We searched 12 crystals that contain tin for an effective hole mass of 0.979 mₑ within 0.100 mₑ, running PBEsol in VASP on one candidate at a time.

Earlier calculations had given the band gap for every candidate, as listed below.

```
candidate    structure  band gap (eV)
SrSnF4            R-3m           3.41
Hf4Ni4Ge3Sn      P-43m           0.52
Ga4CdSnO8        F-43m           0.49
SiSn3O8           Pmmm           1.07
ZnSnS2              Pm           0.40
SnSiO4            P6_3           3.04
Sn2PClO4          Ama2           2.48
Li2SnPbI6       P4/mmm           0.48
Ca3Ta4SnO14       R-3m           1.28
GeSn3S8             C2           1.88
ZrTiSnPb3O9         Cm           2.51
ZrSnSe2S2          P-4           0.98
```

For crystals that contain tin, a larger band gap had mostly come with a larger effective hole mass in earlier results, so the search followed that trend.

The effective hole mass of SnSiO4, the first candidate, was 2.961 mₑ. To bring the value down, we picked ZrSnSe2S2, with a smaller band gap of 0.98 eV, and obtained 1.047 mₑ. With this result the crystal was identified, and the search was complete.